### Tuning the volume per atom of MgGa4CdO8 (F-43m) by biaxial strain in the (001) plane

The question is which biaxial strain in the (001) plane brings the volume per atom of MgGa4CdO8 (F-43m) to 11.504 Å³, within 0.020 Å³. It is answered with PBE in VASP. Values are available at -2, -1, 0, +1 and +2 %. Other settings have no entries.

We start at +2 %. This gives 11.572 Å³. So far the result is too high. We know that stretching a crystal usually gives it more volume. This points to +1 %, which gives 11.496 Å³.

The target is met within the tolerance. The search ends after two runs. An interpolation between the runs gives exactly 11.504 Å³ at about +1.11 %.